At which share of P replaced by As does the lattice parameter a of B2SbP (P3m1) come to 3.5409 Å, within 0.0060 Å? The question is addressed by calculations with PBE, carried out in VASP. Calculations are available only at 0, 33.3, 66.7 and 100 %, so the question can be answered only for these settings.

A first calculation is made at 66.7 % and gives 3.5275 Å. Too low a value after one run leaves the direction open, so 100 % is tried next and gives 3.5599 Å. The target 3.5409 Å falls between the results for 66.7 % and 100 %, which are adjacent settings. Both miss the tolerance. Closest: 66.7 %, at 3.5275 Å. A straight line between the two results crosses the target near 80 %.